Selecting one of the crystals of space group F-43m by its band gap

The search looks among 10 crystals of space group F-43m for one with a band gap of 4.443 eV, to within 0.200 eV. Candidates are calculated one after the other with revPBE in SIESTA. Structural relaxation was done beforehand with PBEsol, a different method from that of the calculations themselves. The candidates and their known mean atomic mass are as follows:

```
candidate  mean atomic mass (u)
Fe2NiSi                    49.6
MnNiRhSn                   83.8
HfSi4GeN8                  34.0
TiSi4GeN8                  24.6
ZrSi4GeN8                  27.7
MgZnAl4O8                  23.3
MnCoNiGe                   61.3
CoCuAgMo                   81.6
Si4GePbN8                  36.0
MgSc4ZnO8                  28.4
```

In earlier results for crystals of space group F-43m, mean atomic mass and band gap have mostly moved in opposite directions, a higher mean atomic mass going with a smaller band gap. This helps decide which candidate to try.

The first candidate is MnCoNiGe, with a band gap of 0.000 eV. The result is below the target. The next candidate, MgZnAl4O8, has a lower mean atomic mass of 23.3 u and gives 4.681 eV. Joining the last two results with a straight line points to a mean atomic mass of roughly 25.2 u. Of those left, TiSi4GeN8, at 24.6 u, is nearest. It gives 3.129 eV. The search ended without a match. Judging by the results so far and the rule that guided the search, the wanted crystal should have a mean atomic mass between 23.3 u and 24.6 u, but none of the untried candidates falls in that range. The closest result was that of MgZnAl4O8, at 4.681 eV.